At what pressure does the density of VGaGeC (P3m1) come to 5.59 g/cm³, within 0.01 g/cm³? To find out, calculations were run with PET-OMat-S in UPET. Calculations are available only at the settings 0, 1.5, 3 and 4.5 GPa.

A first calculation at 0 GPa gives a value of 5.48 g/cm³. The value so far is too low. Since pressure raises the density, the next run used 1.5 GPa, which gave 5.59 g/cm³. The target is met at 1.5 GPa, where the calculation gives 5.59 g/cm³. This took two runs.